With PBE in SIESTA 5.4.2, the formation energy of 14 crystals of four elements is calculated in turn to find one within 0.100 eV/atom of −1.658 eV/atom. Earlier calculations supply the following values of volume per atom:

```
candidate,volume per atom (Å³)
Rb2Cd8As3P3 (P2/m),27.07
Y2Sc3InN6 (Cm),12.94
Zr2TiNiSi4 (Pm),15.69
Ti2CrNiO6 (R3),10.21
Na3ScI4F2 (I4/mmm),43.07
VCo2MoP4 (P-6m2),13.07
TaNbRu2O8 (Immm),11.45
KLi2AuO2 (I4mm),14.92
Na3Ta2NbO9 (P-3m1),12.59
VPt7Si5Ge3 (Pm),15.90
Ti6AlTlN2 (Fm-3m),14.63
TiZnTeC (R3m),20.12
Si5SnPbC5 (Cm),15.21
NiIr2Mo2Si4 (P3m1),15.68
```

The choice is guided by earlier results for crystals of four elements: where the volume per atom is larger, the formation energy is mostly higher as well.

For Rb2Cd8As3P3, the first candidate, the formation energy is −0.239 eV/atom. This is above the target. A candidate with a smaller volume per atom should help, and KLi2AuO2 has one, at 14.92 Å³. Its result is −1.325 eV/atom. By a straight line through the last two points, the target lies at a volume per atom near 11.19 Å³. The closest candidate left, TaNbRu2O8 at 11.45 Å³, yields −1.884 eV/atom. Through the last two results, a straight line meets the target near a volume per atom of 12.85 Å³. Y2Sc3InN6, with 12.94 Å³, is closest of those left and gives −1.651 eV/atom. The search therefore ends here with the crystal sought.